# Which biaxial strain in the (0001) plane gives Ga2AsN (R3m) the wanted volume per atom

For Ga2AsN (R3m), we vary the biaxial strain in the (0001) plane and calculate the volume per atom with r2SCAN in VASP 6.6.1 until it meets 16.79 Å³, within 0.03 Å³. Only the settings -0.8, 0, +0.8 and +1.6 % are available for runs.

Starting at +0.8 %, the calculation gives 16.98 Å³. The value so far is too high. Since stretching a crystal usually gives it more volume, the search moves to 0 %, which gives 16.78 Å³. The target of 16.79 Å³ is met within the tolerance, so no further run is needed.